**Finding the pressure that gives Mg2Cd4Se3S3 (P3m1) a chosen minimum direct gap**

At which pressure does the minimum direct gap of Mg2Cd4Se3S3 (P3m1) reach 1.01 eV, within 0.01 eV? LDA calculations in FLEUR MaX-R8.1 answer this. We take the crystal structures from an earlier relaxation with r2SCAN. The set of possible settings consists of 0, 2, 4, 6 and 8 GPa and nothing in between.

The search begins at 0 GPa, which gives 0.80 eV. The first run uses the extreme setting and gives a value that is too low. Only settings on one side remain, so the search moves to 2 GPa, which gives 0.86 eV.

The last step went the right way but not far enough, so we go on to 6 GPa. It gives 0.97 eV. A straight line through the last two runs reaches the target at about 7.5 GPa. The nearest available setting, 8 GPa, gives 1.01 eV. With this run the target 1.01 eV is met within the tolerance. The search is complete after four runs.